Question: which of 12 crystals that contain silver has a minimum direct gap of 0.21 eV, within 0.05 eV? Minimum direct gap was calculated one candidate at a time with PBEsol in VASP.

Known beforehand for each candidate is its mean atomic mass:

```
candidate	structure	mean atomic mass (u)
ScAgSeS	R3m	66.0
Ag2SiTe3	Cc	104.4
GaAgSeS	I2_12_12_1	72.2
K2Ag2TeSe	P4mm	83.4
V2AgHO6	R3	30.7
YAgSe2	P2_12_12_1	88.7
AgNO3	R-3c	34.0
LiAgH2	Pmn2_1	29.2
Al4AgAu3O8	Imm2	58.4
ZnAgF3	Pnma	46.0
VAgO3	Fd-3m	41.4
LiAl2AgO4	P-6m2	29.1
```

Previous results for crystals that contain silver say that a higher mean atomic mass mostly means a smaller minimum direct gap, at least within this group. The search relies on that.

1. First candidate: K2Ag2TeSe, with a minimum direct gap of 0.51 eV.
2. Above target, so the next candidate has a higher mean atomic mass: YAgSe2 at 88.7 u. It gives 1.02 eV.
3. YAgSe2 goes the wrong way relative to the trend. Mean atomic mass alone does not decide the outcome. Since the value is too high, a higher mean atomic mass is needed. Ag2SiTe3, with 104.4 u, gives 0.23 eV.

This crystal meets the target within the tolerance. Total: three runs.